Locating the wanted minimum optical phonon frequency among crystals of space group C2

Among 11 crystals of space group C2, the workflow seeks one with a minimum optical phonon frequency within 4 cm⁻¹ of 66 cm⁻¹, calculating the minimum optical phonon frequency with PET-OMat-S in UPET for one candidate at a time. The bulk modulus of every candidate is known from earlier calculations and is listed below.

| candidate | bulk modulus (GPa) |
|---|---|
| TaNbP2 | 197 |
| HfSiGe2O8 | 10 |
| V2FeAuO7 | 75 |
| Fe3Ni3C2 | 216 |
| ZrTi2VSi6Ge2 | 134 |
| Zn4Hg2Te4SeS | 43 |
| Cu3Pd7 | 154 |
| HfAg2WO6 | 59 |
| ZrTi2NbSi6Ge2 | 132 |
| ZrTi2TaSi6Ge2 | 135 |
| In2Cu2Te3S | 47 |

Among crystals of space group C2, earlier results show that a higher bulk modulus mostly goes with a higher minimum optical phonon frequency. This guides the choice of candidates.

The search starts with In2Cu2Te3S, whose minimum optical phonon frequency comes out as 51 cm⁻¹.

Too low. A candidate with a higher bulk modulus is next, V2FeAuO7 (75 GPa), which gives 84 cm⁻¹.

The linear estimate from the last two results is a bulk modulus of about 60 GPa. The closest candidate left is HfAg2WO6, at 59 GPa, which gives 66 cm⁻¹.

This crystal is the match, found after three runs.